Here the question is which of 9 crystals of the Cu3Au type gives a longitudinal speed of sound of 5.072 km/s. A deviation of 0.100 km/s is allowed. The longitudinal speed of sound is calculated candidate by candidate, using r2SCAN in GPAW 26.7.0.

For each candidate, the volume per atom has already been calculated. The values are collected below.

| candidate | volume per atom (Å³) |
|---|---|
| TiZn3 | 14.6 |
| YTl3 | 26.3 |
| LaTl3 | 28.6 |
| FeNi3 | 10.9 |
| NbRu3 | 14.6 |
| Au3Pd | 17.1 |
| CaSn3 | 26.6 |
| LuPd3 | 16.7 |
| LuGa3 | 18.0 |

Earlier results for crystals of the Cu3Au type show a trend. Those with a larger volume per atom mostly have a lower longitudinal speed of sound. This guides the choice.

1. The search begins with CaSn3. The longitudinal speed of sound is 3.585 km/s.
2. The result is below the target. A crystal with a smaller volume per atom is needed. Au3Pd has a volume per atom of 17.1 Å³, and it gives 3.378 km/s.
3. This step went the wrong way. Au3Pd was chosen for its volume per atom, but the result moved away. The volume per atom alone does not decide. The search continues. Since the last value is too low, the next candidate is FeNi3, with a smaller volume per atom of 10.9 Å³. We obtain 6.351 km/s.
4. Too high. The next candidate needs a larger volume per atom. That is TiZn3, at 14.6 Å³. Its result is 5.050 km/s.

That is close enough to 5.072 km/s. So this crystal is the answer. It took four runs.